# Matching a given surface energy among films with (110) faces

Among 11 films with (110) faces, the one with a surface energy of 0.502 J/m², within 0.070 J/m², is sought. Candidates are calculated one after another with LDA, using SIESTA. The candidates and their mean nearest-neighbour distances, taken from earlier calculations, are as follows.

```
candidate,crystal structure,film,mean nearest-neighbour distance (Å)
CoNiPd2(110),Pmmm,8.5 Å,2.4625
MgCdAg2(110),Heusler,7.0 Å,2.7972
MgGeAs2(110),I-42d,10.6 Å,2.4525
GeSnSb2(110),I-42d,11.5 Å,2.8194
InAs(110),zinc blende,6.6 Å,2.6244
InN(110),zinc blende,7.1 Å,2.1000
NiSi(110),P2_13,9.5 Å,2.2807
CdS(110),zinc blende,14.4 Å,2.4725
In(110),bcc,13.1 Å,3.1588
FeNi(110),P4/mmm,3.5 Å,2.3558
MgF2(110),rutile,13.1 Å,1.9427
```

Earlier results for films with (110) faces show that a larger mean nearest-neighbour distance mostly goes with a lower surface energy. This tendency guided the choice of candidates.

The first calculation, for CdS(110), yields a surface energy of 0.602 J/m². The result lies above the target, so MgCdAg2(110), whose mean nearest-neighbour distance is larger at 2.7972 Å, is calculated next. It yields 1.220 J/m². The calculation for MgCdAg2(110) moved the result away from the target, in contradiction to the rule of thumb. The mean nearest-neighbour distance alone does not decide the outcome, and further candidates are calculated. Since the result is too high, In(110) is chosen next for its larger mean nearest-neighbour distance of 3.1588 Å. Its calculated value is 0.535 J/m². Its value lies within the tolerance, and it is thus the crystal sought.